Goal: a minimum direct gap of 1.33 eV for MgGe2PbN4 (Cm), within 0.01 eV, set by pressure. All runs are PBE calculations in VASP. Only the following settings are available for runs: 0, 2.5, 5, 7.5 and 10 GPa.

Run 1 is at 10 GPa: 1.29 eV. The opening run at the end of the available range fell short of the target. With one side excluded, 7.5 GPa is tried next. It gives 1.30 eV. From a straight line through the last two points, the target lies near 0.0 GPa. At 0 GPa, the nearest setting, the result is 1.41 eV. A straight line through the last two runs reaches the target near 5.5 GPa. The nearest available setting, 5 GPa, gives 1.33 eV. That meets the target within the tolerance. The search stops here after four runs.